# Identifying, among films with (010) faces, a crystal with a given ionisation energy

Among 8 films with (010) faces, a crystal with an ionisation energy of 5.7 eV, within 0.1 eV, was sought by calculating the ionisation energy of one candidate after another with revPBE+D3(BJ) in VASP. The atomic positions and cell shapes had been optimized beforehand with PBEsol. The table below lists the candidates together with their band gap, taken from earlier calculations.

```
candidate      crystal structure                     film  band gap (eV)
Sr2BrCl3(010)                  –  13 Å, Br at the surface            4.8
SrCl2(010)                     –  13 Å, Cl at the surface            5.3
Sr2ICl3(010)                   –   13 Å, I at the surface            4.1
LiAsSe2(010)                  Cc                   10.8 Å            0.8
In3Sb2P(010)                Imm2                   20.1 Å            0.3
ZnCd3Te4(010)                 Cm                   11.3 Å            1.7
Sr2Cl3F(010)                   –   13 Å, F at the surface            5.1
CaCdS2O8(010)               Amm2                   10.4 Å            3.8
```

Earlier results for films with (010) faces show that those with a larger band gap mostly have a higher ionisation energy, and this trend guided the choice.

A calculation for CaCdS2O8(010), the first candidate, yields 7.4 eV. This is too high, so a crystal with a smaller band gap is taken next: LiAsSe2(010), with a band gap of 0.8 eV. It gives 5.1 eV. According to a linear estimate, the target corresponds to a band gap of about 1.6 eV. The candidate closest to this among those left is ZnCd3Te4(010) (1.7 eV), with a result of 5.2 eV. The search ended without a match. Taken together, the results and the rule that guided the search place the sought crystal at a band gap between 1.7 eV and 3.8 eV, yet none of the remaining candidates falls within that interval. The closest value obtained was that of ZnCd3Te4(010), at 5.2 eV.